The task is to find, among 11 crystals with the Heusler structure, one with an elastic constant C11 of 209.72 GPa within 8.00 GPa. Candidates are calculated one by one with PBE in the unnamed plane-wave code.

Each candidate's formation energy, as found in earlier calculations, appears in the table below.

```
candidate  formation energy (eV/atom)
TiAlNi2                        -0.628
Hf2TiMo                         0.048
LiZn2Ru                        -0.105
NbWMo2                         -0.108
Al2CoPt                        -0.763
TiAl2Pt                        -0.617
CrCo2Si                        -0.309
MnNi2Sb                        -0.105
Li2TiAl                         0.063
ZnIn2Ag                         0.094
LiAl2Co                        -0.380
```

For crystals with the Heusler structure, earlier results link a higher formation energy to a lower elastic constant C11 in most cases. The choice of the next candidate follows this trend.

Starting with TiAl2Pt, the result is 183.40 GPa. This is too low, so the next candidate has a lower formation energy: TiAlNi2, at -0.628 eV/atom. It gives 212.99 GPa. This is the crystal that was looked for, and the search stops here.